At what biaxial strain in the (110) plane does Nb8Ni2SiSn (P422) have a density of 8.18 g/cm³, within 0.01 g/cm³? PET-MAD-S 1.6 runs in UPET are used to find out. The available settings are 0, +0.75, +1.5 and +2.25 %, and nothing in between can be run.

Starting at 0 % yields 8.25 g/cm³. Because stretching a crystal usually lowers its density, a value that is too high calls for a move toward +0.75 %. There the result is 8.18 g/cm³. That is within the tolerance of the target, so the search ends.